Pressure and the lattice parameter a of SnS (rock salt)

Goal: find the pressure at which the lattice parameter a of SnS (rock salt) reaches 5.6611 Å, within 0.0060 Å. Calculations with revTPSS in VASP are used to answer this. Available settings for the runs: 0, 1.5, 3 and 4.5 GPa, and no others.

At 0 GPa, the first calculation returns 5.7913 Å.

Current result is too high, and pressure usually shortens the lattice parameters. That points to 1.5 GPa, which comes out at 5.7444 Å.

Drawing a straight line through the two latest results puts the target at about 4.2 GPa, so 4.5 GPa is used as the nearest available setting. Result: 5.6632 Å.

Close enough to 5.6611 Å. Done after three runs.